Runs with r2SCAN in GPAW 26.7.0 are used to pin down the biaxial strain in its plane at which the ionisation energy of MoO3 (single layer) equals 8.83 eV, to within 0.01 eV. The set-up allows -2, 0, +1 and +2 % only, so any answer has to come from one of these.

At 0 % the calculation returns 8.95 eV. That is too high, and one run does not show which way to go, so a second run is made at +2 %. It gives 9.06 eV.

A straight line through the last two runs reaches the target at about −2.2 %. The nearest setting available is −2 %, which gives 8.83 eV. That is near enough to 8.83 eV. Search finished after three runs.